The biaxial strain in the (001) plane at which the in-plane stress of BaS (rock salt) reaches -1.87 GPa within 0.30 GPa is sought. It is determined by PET-OMAD-S calculations with UPET 0.3.1. Calculations can be carried out only at -2, -1, +1 and +2 %.

A first run is made at +2 %, giving 1.94 GPa. It is known that more stretching needs more tensile stress. With the current value too high, +1 % was therefore chosen next, and 1.05 GPa was obtained. A straight line through the last two runs reaches the target at about -2.3 %. The nearest available setting is -2 %, which gives -2.51 GPa. From a straight line through the last two results, the target is expected at about -1.5 %. The run at -1 %, the nearest possible, gives -1.17 GPa. The target of -1.87 GPa is bracketed by the adjacent settings -2 % and -1 %, neither of which is close enough. The best available result is therefore -2.51 GPa, from -2 %. A straight line between the two results reaches -1.87 GPa at approximately -1.5 %.